This page tracks a search for the biaxial strain in the (010) plane that brings the density of Mg2SiGeO6 (Cc) to 3.614 g/cm³ within 0.010 g/cm³, with each run done in SevenNet at the SevenNet-0 level. The calculations can only be carried out at -2.4, -1.2, 0, +1.2 and +2.4 %, so the answer has to come from among these settings.

The first run, at 0 %, gives 3.723 g/cm³. Our current value is too high. Physics points the way here: stretching a crystal usually lowers its density. Following that, we moved to +2.4 % and obtained 3.612 g/cm³. This lies within the tolerance of the target, so the search ends here, after two runs.